### Which of the crystals that contain calcium has the wanted maximum zone-centre phonon frequency without LO shift

We look for a crystal among 10 crystals that contain calcium with a maximum zone-centre phonon frequency without LO shift of 456.6 cm⁻¹. A result within 20.0 cm⁻¹ counts. Each candidate is calculated on its own with SevenNet-l3i5 in SevenNet 0.13.0. For each candidate, the bulk modulus is already known from earlier calculations. The table shows these values.

| candidate | structure | bulk modulus (GPa) |
|---|---|---|
| CaZn2Ga2 | P4/nmm | 58 |
| CaZrNi2Sb2 | R3m | 86 |
| SrCaHf2O6 | Imm2 | 159 |
| CaPbF4 | R-3m | 69 |
| BaCaHf2O6 | Pm | 143 |
| BaCa2As2 | Cmc2_1 | 34 |
| Ca2ZrSnO6 | P4/mmm | 153 |
| CaLiAlCu | F-43m | 49 |
| CaLaRu2O6 | Fm-3m | 167 |
| Ca3ZnF8 | Cmmm | 71 |

Earlier results for crystals that contain calcium show a trend. Those with a higher bulk modulus mostly have a higher maximum zone-centre phonon frequency without LO shift. I used this to choose the next candidate.

Our first candidate is CaLaRu2O6, with a calculated maximum zone-centre phonon frequency without LO shift of 665.7 cm⁻¹. Since the result is too high, we look for a lower bulk modulus. BaCaHf2O6 has 143 GPa. Its result is 785.1 cm⁻¹. For BaCaHf2O6, the result went the wrong way. The rule of thumb does not hold here. The bulk modulus alone does not decide the result. The search goes on. Since the result is too high, we look for a lower bulk modulus. Ca3ZnF8 has 71 GPa. Its result is 442.8 cm⁻¹. It meets the target within the tolerance. The search needed three runs to find this crystal.